### Screening crystals of space group Cm that contain sulfur by density of states near the Fermi level

The aim is to find, among 9 crystals of space group Cm that contain sulfur, a crystal whose density of states near the Fermi level comes to 0.586 states/eV per atom within 0.010 states/eV per atom. The density of states near the Fermi level of one candidate at a time is calculated with LDA in FLEUR. The calculations start from crystal structures that had previously been relaxed with PBE+D3(BJ). The table below gives the mean atomic mass of each candidate, which was already known before the search began.

```
candidate  mean atomic mass (u)
TaWS4                      82.2
NbMoS4                     52.8
NbWS4                      67.5
TiSnSe3S                   72.6
ZrMo2S6                    52.8
ReWS4                      83.0
ZrSnSe2S2                  72.0
TaMoS4                     67.5
TiMoS4                     45.3
```

Since earlier results for crystals of space group Cm that contain sulfur show that those with a higher mean atomic mass mostly have a lower density of states near the Fermi level, the mean atomic mass served as a guide in choosing the next candidate.

1. A first calculation, for NbWS4, returns 0.457 states/eV per atom.
2. That result is too low, so the next candidate is a crystal with a lower mean atomic mass: NbMoS4, whose mean atomic mass is 52.8 u. It gives 0.494 states/eV per atom.
3. The result is too low. A crystal with a lower mean atomic mass is chosen next, namely TiMoS4, with 45.3 u, and the calculation gives 0.587 states/eV per atom.

This crystal is the one that was looked for, and the search stopped here.